Out of 8 crystals of three elements, the aim was to find one with a mean nearest-neighbour distance of 2.661 Å, allowing 0.030 Å. Candidates were calculated one after another with LAK in VASP 6.6.1.

Before any runs were made, the mean atomic mass of every candidate was available, and the table listed it.

```
candidate  structure  mean atomic mass (u)
ZnGeN2          P3m1                    42
In2BP3         I-4m2                    56
Ca2TeS          R-3m                    60
GaBAs2           R3m                    58
SiGeSn2         P3m1                    85
Al5As2N3       I-4m2                    33
Sr3P2O8         R-3m                    35
ZrHfO4          Cmmm                    56
```

The choice was guided by earlier results for crystals of three elements: among them, a higher mean atomic mass mostly came with a larger mean nearest-neighbour distance. A first run was made for Al5As2N3, giving 2.058 Å. The last value fell short of the target, so GaBAs2, with its higher mean atomic mass of 58 u, was calculated next, giving 2.203 Å. The value lay below the target, so the search moved to a higher mean atomic mass. For SiGeSn2, with 85 u, the calculation gave 2.665 Å. This crystal fell within the tolerance, so the search was complete after three runs.